Calculations with SevenNet-l3i5 in SevenNet serve to find the biaxial strain in the (001) plane that brings the density of SrAg2 (Imma) to 6.26 g/cm³, to within 0.01 g/cm³. Calculations are available only at 0, +1, +2 and +3 %, so the answer must be chosen from these settings.

The search begins at +2 % with a value of 6.20 g/cm³.

It is known that stretching a crystal usually lowers its density. The present value is too low, so the search moves to +1 % and obtains 6.26 g/cm³.

With this result inside the tolerance, the search stops.